Using PET-OMat-S in UPET 0.3.1, we look for the biaxial strain in the (111) plane at which Li2Se (antifluorite) reaches a basal-plane lattice thermal conductivity at 300 K of 6.9 W/(m K), allowing a deviation of 0.3 W/(m K). It is worth keeping in mind that the runs are limited to a fixed set of settings, namely -2, -1, +1 and +2 %.

We start at +1 % and obtain 7.5 W/(m K). This value lies above the target. One run alone does not tell us in which direction to go, so we try -2 % next and obtain 10.8 W/(m K). Drawing a straight line through the last two results, we expect the target near +1.5 %. We run the closest available setting, +2 %, and obtain 6.2 W/(m K). At this point the target of 6.9 W/(m K) is bracketed by the neighbouring settings +1 % and +2 %, yet both results still miss the tolerance. The closest result belongs to +1 %, namely 7.5 W/(m K). If we join the two results by a straight line, it crosses the target at about +1.5 %.